We sought the biaxial strain in the (100) plane at which the density of Ni3PtGe4 (Pm) reaches 9.34 g/cm³, within 0.01 g/cm³, using PBE calculations in the unnamed code. The calculations are limited to -1, -0.5, 0, +0.5 and +1 %.

A first calculation at 0 % yielded 9.44 g/cm³.

So far the result is too high. It is known that stretching a crystal usually lowers its density. The search therefore moves to +0.5 %. There the value is 9.39 g/cm³.

A straight line through the last two runs reaches the target at about +1.00 %. The nearest available setting is +1 %, which gave 9.34 g/cm³.

This meets the tolerance. In total, the search required three runs.